### Tuning the isotopically pure lattice thermal conductivity at 300 K of NaCoO2 (R-3m) by biaxial strain in the (0001) plane

Target: an isotopically pure lattice thermal conductivity at 300 K of 51.0 W/(m K) ± 0.7 W/(m K) for NaCoO2 (R-3m). Parameter varied: biaxial strain in the (0001) plane. Method: PET-MAD-S 1.6+D3(BJ), UPET. Calculations can be carried out at the following settings only: -2, -1, 0, +1 and +2 %.

The first run is made at 0 % and gives 44.3 W/(m K). This is too low. As the direction is not yet known, a second run is made at −1 %, giving 47.8 W/(m K). The last two runs, joined by a straight line, place the target at about −1.9 %. At −2 %, the nearest setting available, the result is 51.2 W/(m K). This meets the target of 51.0 W/(m K) within the tolerance, and the search stops here.